**Reaching a chosen density in ZnSe (zinc blende) by adjusting the share of Se replaced by S**

The target is a density of 4.64 g/cm³ (within 0.05 g/cm³) for ZnSe (zinc blende). Calculations with PBE in Quantum ESPRESSO locate the required share of Se replaced by S. Within this study, simulations are restricted to 0, 25, 50, 75 and 100 %.

The first run, at 0 %, gives 5.09 g/cm³. Here the first setting, taken from one end of the range, gave too high a result. Consequently, the search moves to 50 %, which gives 4.62 g/cm³.

The search ends at 50 % with 4.62 g/cm³, after two runs. An interpolation between the runs places the exact value of 4.64 g/cm³ near 47.9 %.